Using Quantum ESPRESSO with PBEsol, we calculate the change in volume per atom of 15 niobium-doped crystals one at a time until one comes within 0.2 % of 4.7 %.

The distance to the site's neighbours of every candidate is already known from earlier calculations. The table below collects these values.

| candidate | crystal structure | defect | mean distance to neighbours (Å) |
|---|---|---|---|
| Sr2ZrTiO6 | I4/m | Nb-doped, cell of 40 atoms | 1.998 |
| La2Ti2O7 | Fd-3m | Nb-doped, cell of 44 atoms | 1.999 |
| Li2ZrWO6 | R3 | Nb-doped, cell of 40 atoms | 1.985 |
| CsGaRe2O6 | P4/mmm | Nb-doped, cell of 30 atoms | 2.054 |
| W3MoO12 | P4 | Nb-doped, cell of 32 atoms | 1.922 |
| W | bcc | Nb-doped, cell of 32 atoms | 2.748 |
| Li2HfMoO6 | R3 | Nb-doped, cell of 40 atoms | 1.984 |
| WMoO6 | P4cc | Nb-doped, cell of 32 atoms | 1.926 |
| ZrHf | WC type | Nb-doped, +2% biaxial strain in the (0001) plane, cell of 36 atoms | 3.138 |
| TiAu2 | I4/mmm | Nb-doped, cell of 27 atoms | 2.818 |
| TaB2 | P6/mmm | Nb-doped, cell of 24 atoms | 2.429 |
| WMo2 | I4/mmm | Nb-doped, cell of 27 atoms | 2.734 |
| WN | WC type | Nb-doped, cell of 36 atoms | 2.198 |
| HfMo2 | cubic Laves | Nb-doped, cell of 24 atoms | 3.128 |
| ZrHfTiN3 | P3m1 | Nb-doped, cell of 24 atoms | 2.209 |

The choice is guided by earlier results for niobium-doped crystals: those whose distance to the site's neighbours is larger mostly have a change in volume per atom that is smaller.

Our first calculation, for Nb-doped TiAu2, yields 0.5 %. That is too low, so we turn to a crystal with a smaller distance to the site's neighbours: Nb-doped W3MoO12, whose distance to the site's neighbours is 1.922 Å. It gives 4.6 %. So this crystal is the one sought, found in two runs.